Choosing one of the crystals that contain gallium by its maximum atomic spin moment

I tried to identify which of 12 crystals that contain gallium has a maximum atomic spin moment matching 3.5 μB within 0.1 μB. For this I ran PBE calculations in CP2K, one candidate at a time. For the geometry of each crystal I used structures relaxed earlier with PBEsol.

I started from earlier calculations of the density of states near the Fermi level, which I collected for all candidates in this table:

| candidate | structure | DOS within 0.2 eV of the Fermi level (states/eV per atom) |
|---|---|---|
| GaNiO3 | R-3 | 0.717 |
| MnGa2SiO6 | P-6m2 | 0.134 |
| GaFe3 | Fm-3m | 0.947 |
| MnGaAgPt | F-43m | 0.426 |
| MnGa2Fe | P4/mmm | 0.694 |
| Ga2FeSe4 | P-42m | 0.155 |
| MnGa2Ru | P4/mmm | 0.506 |
| CrGaP | P-62m | 0.688 |
| MnGa2Cu | P4/mmm | 0.378 |
| La2GaRuO6 | I4/m | 0.468 |
| MnGa2Ir | P4/mmm | 0.380 |
| MnGa2SnO6 | P-6m2 | 0.215 |

Since earlier results for crystals that contain gallium show that a higher density of states near the Fermi level mostly means a smaller maximum atomic spin moment, I used the density of states near the Fermi level to decide where to look next. For CrGaP, the first candidate, I got a maximum atomic spin moment of 1.0 μB. To bring the result up, I went to Ga2FeSe4, which has a lower density of states near the Fermi level (0.155 states/eV per atom). Its result was 3.4 μB. So this is the crystal I was searching for, and I stopped at this point.